The search described below seeks the biaxial strain in the (0001) plane at which Ba2TeS (R-3m) has a band gap of 1.36 eV, within 0.01 eV, with every run done with PBEsol in Quantum ESPRESSO 7.5. Runs are available at -1.5, -0.75, 0, +0.75 and +1.5 % and at no other settings, which means the setting in question can only be one of these.

The initial run is made at 0 % and gives 1.41 eV.

As the result is too high and the direction of change is not yet known, the next run is placed at +1.5 %, which yields 1.50 eV.

Drawing a straight line through the two most recent points puts the target at roughly −0.83 %, and the run at −0.75 %, the nearest available setting, yields 1.36 eV.

This satisfies the tolerance, and the search is complete.